Matching a required minimum direct gap within crystals that contain aluminium

This entry records a search among 12 crystals that contain aluminium for one with a minimum direct gap of 1.95 eV, within 0.10 eV. Candidates are calculated one after another with PBEsol, using GPAW. Previously calculated values of the volume per atom are as follows for each candidate.

| candidate | volume per atom (Å³) |
|---|---|
| CsAlSiO4 (Pna2_1) | 16.411 |
| SrZrAl2O6 (I-42m) | 10.151 |
| Al3In3As2P4 (Cm) | 23.563 |
| Al3Ga3Sb4As2 (Cm) | 26.874 |
| AlCuS2 (R-3m) | 18.339 |
| Al2InP3 (Imm2) | 21.949 |
| Al6SbAs2P3 (C2) | 22.591 |
| Al5Ga2InSb2As6 (Pm) | 24.967 |
| AlCuAs2P2 (C2) | 18.588 |
| TaAlO4 (P-4m2) | 9.775 |
| RbAlPBr (Cc) | 31.154 |
| AlIn3As4 (P-43m) | 26.632 |

Among crystals that contain aluminium, a larger volume per atom has mostly gone with a smaller minimum direct gap in earlier results. The search uses this to pick the next candidate.

The search starts with Al3Ga3Sb4As2, which gives 0.42 eV.

This is too low, so a crystal with a smaller volume per atom is tried next: AlCuAs2P2, whose volume per atom is 18.588 Å³. It gives 1.10 eV.

Too low, so CsAlSiO4 is chosen next for its smaller volume per atom of 16.411 Å³. Its result is 4.64 eV.

A linear estimate from the last two results points to a volume per atom of roughly 18.065 Å³. The closest remaining candidate is AlCuS2, at 18.339 Å³, which gives 1.98 eV.

This crystal is therefore the one that was looked for, and no further candidates need checking.